For In2Cd3SiO8 (Cm), the share of Cd replaced by Mg giving a volume per atom of 13.111 Å³ (within 0.100 Å³) is determined by PBE calculations in VASP. Results can be obtained for 0, 33.3, 66.7 and 100 %, but not for intermediate or other settings.

We start at 100 % and obtain 11.713 Å³. With the value of the first run too low at the extreme setting, the search can proceed in one direction only. It continues with 66.7 %, giving 12.393 Å³. By linear estimate from the last two runs, the target lies at about 32 %. The run at 33.3 %, the nearest setting available, gives 13.120 Å³. With the target of 13.111 Å³ met within tolerance, no further run is needed. The search took three runs.